Here the search runs over 15 crystals that contain cobalt, seeking a Debye temperature of 381.6 K within 5.0 K. We compute one candidate at a time, with EAM in LAMMPS 22 Jul 2025.

For reference, the table below lists the mean nearest-neighbour distance of every candidate, taken from earlier calculations.

```
candidate   structure  mean nearest-neighbour distance (Å)
Fe2CoNi2       I4/mmm                                2.505
Ta5Co11          P4mm                                2.581
FeCoPt2          Pmm2                                2.580
FeCoPt2          R-3m                                2.612
FeCoNi2        P4/mmm                                2.505
Fe2CoPd          Pmmm                                2.539
Fe2Co5Pd3        P3m1                                2.534
CoNi4PdPt2       Pmmm                                2.527
CoPt           P4/mmm                                2.615
Ti4CoNiCu2     P2_1/m                                2.580
FeCoNi2Pt4       Pmmm                                2.603
Co5Pd           P-3m1                                2.507
CoAgAu2          Pmm2                                2.755
CoNi2Pt3         P2/m                                2.594
Fe2CoAg          Pmmm                                2.551
```

We choose with a rule drawn from earlier results for crystals that contain cobalt: a larger mean nearest-neighbour distance mostly means a lower Debye temperature.

We calculate Fe2CoAg first and obtain 302.6 K. The result lies below the target. We therefore move to Fe2CoNi2, with a smaller mean nearest-neighbour distance of 2.505 Å, and obtain 382.3 K. This result is within the tolerance of the target value, so the search stops, having needed two runs.